## A screen of crystals that contain arsenic by formation energy

Which of 12 crystals that contain arsenic has a formation energy of -0.85 eV/atom, within 0.03 eV/atom? The formation energy is calculated with PBEsol in VASP, one candidate at a time. The table below lists the volume per atom of each candidate, taken from earlier calculations.

```
candidate             volume per atom (Å³)
CaSiAsP (I2_12_12_1)                 22.22
Al3GaIn3As7 (R3m)                    25.09
GaIn3As4 (R3m)                       26.87
In3AsP2 (Cmc2_1)                     26.28
AlGa3As2N2 (Cmm2)                    16.22
In2BiAs (P-4m2)                      32.83
Ca3Ag3As2P (P-62c)                   20.14
AuAsTe2 (P3m1)                       30.54
LiZrSiAs (P4/nmm)                    16.28
Ga2In4Sb3As3 (Amm2)                  23.94
Ce2BeAs2Te (P-6m2)                   30.69
CdHgAsBr (R3m)                       30.81
```

Within crystals that contain arsenic, the formation energy has mostly been higher where the volume per atom is larger, according to earlier results. This rule, limited to crystals that contain arsenic, steers the choice of candidates.

The search starts with In2BiAs, which gives -0.03 eV/atom. That is too high, so the next candidate has a smaller volume per atom: Ca3Ag3As2P, with 20.14 Å³. It gives -0.81 eV/atom. The value is too high. A smaller volume per atom should help, so LiZrSiAs (16.28 Å³) is next. Its result is -0.86 eV/atom. This crystal is the one that was looked for, so the search ends here.